Using HSE06@PBE in GPAW 26.7.0, we look for the biaxial strain in the (001) plane at which the minimum direct gap of Ca3WO6 (P2_1/c) equals 5.10 eV to within 0.01 eV. We did not relax the structures again, since they had already been relaxed with PBE. Keep in mind that calculations are available only at -0.8, 0, +0.8 and +1.6 %, so the answer has to be one of these settings.

The first run, at 0 %, gives 5.15 eV. Since the result lies above the target and a single run shows no trend, we add a run at -0.8 %. It gives 5.20 eV. A straight line through the last two runs reaches the target at about +0.80 %. The nearest available setting is +0.8 %, which gives 5.10 eV. This is within the tolerance, so the search stops here.